The target is a volume per atom of 12.37 Å³ for BaSi6N8 (Imm2), with a tolerance of 0.02 Å³. We vary the biaxial strain in the (100) plane and calculate each setting with MACE-MPA-0 in MACE. The choice is limited to -1, -0.5, 0, +0.5 and +1 %. Runs at other settings are not possible.

Our starting point is 0 %, which gives 12.28 Å³. The result so far is too low, and stretching a crystal usually gives it more volume. On that basis the search continues with +1 %, which returns 12.45 Å³.

Following a straight line through the last two runs leads to roughly +0.53 %. The closest available setting, +0.5 %, yields 12.37 Å³. Since this is within the tolerance, we stop here.